Selecting from crystals that contain rhenium on the basis of formation energy

Among 12 crystals that contain rhenium, the aim is to find one with a formation energy of -1.23 eV/atom, within 0.06 eV/atom, by calculating the formation energy with PBE in Quantum ESPRESSO for one candidate after another. The table below lists the mean atomic mass, already known, for each candidate.

| candidate | structure | mean atomic mass (u) |
|---|---|---|
| CoCuRePb | F-43m | 128.97 |
| K2ReICl5 | I4mm | 63.17 |
| K2ReI3Cl3 | Fmm2 | 83.50 |
| TiReB | Fmmm | 81.63 |
| PdReAs | P31m | 122.52 |
| AgReS4 | Fd-3m | 70.39 |
| ReTeS | F-43m | 115.29 |
| Cu2ReMoO6 | R-3 | 50.52 |
| FeReB8 | C2/m | 32.85 |
| ReMo3 | Pm-3n | 118.52 |
| TaReSb2O8 | I-4 | 61.56 |
| K2ReI4Cl2 | I4/mmm | 93.66 |

The choice is guided by earlier results for crystals that contain rhenium: in these, a higher mean atomic mass mostly comes with a higher formation energy.

1. Calculated first, TiReB gives -0.60 eV/atom.
2. Too high a result calls for a lower mean atomic mass, and Cu2ReMoO6, with 50.52 u, gives -1.20 eV/atom.

Since this is within the tolerance of the target value, this crystal is the one that was looked for, found after two runs.